The task: among 11 crystals that contain germanium, find one with a band gap of 3.599 eV, give or take 0.100 eV. Each candidate is calculated separately with r2SCAN+D3(BJ), using the unnamed plane-wave code. Earlier calculations give the mean nearest-neighbour distance for each candidate, as listed here.

```
candidate	mean nearest-neighbour distance (Å)
Hf2GeN4 (I-42d)	1.91
GeSbTe3 (R-3)	2.66
Zn2SiGeSb4 (I-4)	2.60
GeSn3Se2S6 (P1)	2.35
Ge3As2P (C2/m)	2.39
SiGe3O8 (P3m1)	1.66
BeCu2GeTe3Se (P1)	2.38
BeCu2GeTe4 (I-4)	2.49
Al2Ga2GeSb2Te (C2)	2.52
GeSnSe2S2 (Pm)	2.51
MgGeN2 (P3m1)	1.87
```

This trend holds for crystals that contain germanium in earlier results: a larger mean nearest-neighbour distance mostly comes with a smaller band gap. It helps us decide which candidate to try. The first candidate is Ge3As2P. Its band gap comes out as 0.667 eV. Since the result is too low, SiGe3O8 comes next. Its mean nearest-neighbour distance of 1.66 Å is smaller. The calculation gives 4.364 eV. Using a linear estimate through the last two points, we aim for a mean nearest-neighbour distance of about 1.81 Å. That leads us to MgGeN2, with 1.87 Å, and the result is 0.706 eV. The search ends without finding a suitable crystal. By our rule and the values computed so far, the mean nearest-neighbour distance should lie between 1.66 Å and 1.87 Å, yet none of the remaining candidates falls there. The closest result was for SiGe3O8, which gave 4.364 eV.